Calculations with MACE-MPA-0 in MACE 0.3.16 are carried out at several values of the share of Ca replaced by Zn until the lattice parameter a of Ca3BN3 (P4/mmm) lies within 0.02 Å of 3.21 Å. Calculations are available at the following settings only: 0, 33.3, 50, 83.3 and 100 %.

Starting at 100 %, one obtains 3.07 Å. The search began at the end of the range. That first value was too low. So the remaining settings all lie on one side. Next comes 50 %, which gives 3.46 Å. A linear estimate from the last two results places the target near 82 %. The closest setting that can be used is 83.3 %, which yields 3.21 Å. This falls within the tolerance of the target, so the search ends.